**Screening of crystals of three elements for a specified volume per atom**

This memo sets out a search among 11 crystals of three elements for a volume per atom of 22.52 Å³ within 0.60 Å³, calculating one candidate at a time with MACE-MPA-0 in MACE. For guidance, the mean atomic mass of each candidate, already known, is tabulated below.

| candidate | mean atomic mass (u) |
|---|---|
| SiGeO4 (C2/m) | 27.5 |
| ScMn2Sb2 (P-3m1) | 79.7 |
| Zn3BiP (Pmm2) | 87.2 |
| SrMn2O4 (Fddd) | 37.4 |
| CoNiSi4 (C2/m) | 38.3 |
| B5SbN6 (P3m1) | 21.7 |
| Zr7Pb2O16 (R-3) | 52.4 |
| LaNdS2 (P4/mmm) | 86.8 |
| Co3NiSi8 (R-3m) | 38.3 |
| SrCaO2 (R-3m) | 39.9 |
| Pb6SeS5 (P2/m) | 123.5 |

The selection draws on earlier results for crystals of three elements, in which a higher mean atomic mass has mostly been accompanied by a larger volume per atom. The first calculation, for SrMn2O4, yields 13.40 Å³. Next comes ScMn2Sb2, chosen for its higher mean atomic mass of 79.7 u because the last result was too low, and it yields 22.10 Å³. That matches the target of 22.52 Å³, so this is the crystal being looked for.